## Search of crystals of the WC type for a given bulk modulus

Target: a bulk modulus of 266.25 GPa within 8.00 GPa, among 9 crystals of the WC type. Each candidate is calculated in turn with PET-MAD-S 1.6 in UPET. The table lists the volume per atom of each candidate, as obtained in earlier calculations.

| candidate | volume per atom (Å³) |
|---|---|
| CrN | 8.093 |
| CuIr | 13.193 |
| TaN | 10.736 |
| WP | 14.517 |
| VN | 8.544 |
| GaP | 17.431 |
| AlAg | 16.549 |
| WN | 10.133 |
| TaP | 15.709 |

Among crystals of the WC type, those with a larger volume per atom have mostly had a lower bulk modulus in earlier results, and the choice of candidates follows this.

WP comes first and gives 253.29 GPa. Since the value is too low, the search moves to a smaller volume per atom: CuIr (13.193 Å³), giving 221.65 GPa. With CuIr, the result moves away from the target despite its volume per atom. The search proceeds. Since the value is too low, the search moves to a smaller volume per atom: TaN (10.736 Å³), giving 261.36 GPa. The value falls inside the tolerance, so the search stops with this crystal.